The task is to pick out, from 8 films with (010) faces, a crystal whose band gap is 0.647 eV within 0.070 eV. Candidates are run one after another with PBE in VASP 6.6.1.

From previous calculations, the mean nearest-neighbour distance of each candidate is as follows.

```
candidate,crystal structure,film,mean nearest-neighbour distance (Å)
Sc2AlIn2N5(010),Imm2,6.8 Å,2.19
Al2GaAs3(010),Imm2,6.1 Å,2.47
Ni2PI(010),Cm,3.7 Å,2.22
WMoSi4(010),Cmmm,3.9 Å,2.51
Al2O3(010),Pnnm,19.4 Å,1.73
GaAl3N4(010),Cm,4.7 Å,1.84
TaNO(010),P2_1/c,5.1 Å,1.93
Ni2Pd2Si3Sn(010),–,"11 Å, Sn at the surface",2.39
```

Past results for films with (010) faces: where the mean nearest-neighbour distance is larger, the band gap is mostly smaller. Choosing candidates on that basis.

For Al2GaAs3(010), taken first, the calculated band gap is 0.338 eV. Too low, so next a crystal with a smaller mean nearest-neighbour distance: Ni2Pd2Si3Sn(010) (mean nearest-neighbour distance 2.39 Å), which gives 0.000 eV. Against the rule of thumb, Ni2Pd2Si3Sn(010) ends up further from the target. Evidently the mean nearest-neighbour distance alone does not decide it. Continuing the search. Going to a smaller mean nearest-neighbour distance because the value is too low: Ni2PI(010), mean nearest-neighbour distance 2.22 Å, result 0.000 eV. Result below target. Next candidate TaNO(010), whose mean nearest-neighbour distance of 1.93 Å is smaller. It gives 0.677 eV. This is the crystal sought (target 0.647 eV). Search stopped after four runs.